### Search over share of Ca replaced by Mg for a specified mean nearest-neighbour distance of CaO (rock salt)

The question is at which share of Ca replaced by Mg the mean nearest-neighbour distance of CaO (rock salt) reaches 2.312 Å, within 0.010 Å. Calculations with PBE in SIESTA are used to answer it. Calculations could be carried out only at the following settings: 0, 25, 50, 75 and 100 %.

Starting at 25 %, the calculation yielded 2.369 Å.

As the value is too high and the direction is not yet known, a second point was calculated at 0 %. The result was 2.420 Å.

According to a linear estimate based on the last two runs, the target lies at about 53 %. The nearest possible setting is 50 %, and it gave 2.307 Å.

The target is thus met within the tolerance, and the search concludes.

A complete record of the runs, arranged in the order in which they were performed, is given below.

\begin{tabular}{lr}
\hline
share replaced (\%) & mean nearest-neighbour distance (Å) \\
\hline
25 & 2.369 \\
0 & 2.420 \\
50 & 2.307 \\
\hline
\end{tabular}